Finding the share of Br replaced by I at which CsAuBr3 (I4/mmm) reaches a target mean nearest-neighbour distance

At which share of Br replaced by I does the mean nearest-neighbour distance of CsAuBr3 (I4/mmm) come to 2.899 Å, within 0.010 Å? This was determined from SevenNet-l3i5 calculations in SevenNet 0.13.0. Only the settings 0, 50, 83.3 and 100 % are accessible in the present set of runs.

We started at 83.3 %, which gives 2.943 Å. To establish a direction after this too-high value, we calculated at 0 %, obtaining 2.797 Å. A straight line through the last two runs reaches the target at about 58 %. The nearest available setting, 50 %, gives 2.894 Å. The result agrees with the target of 2.899 Å within the tolerance, so the search stopped here.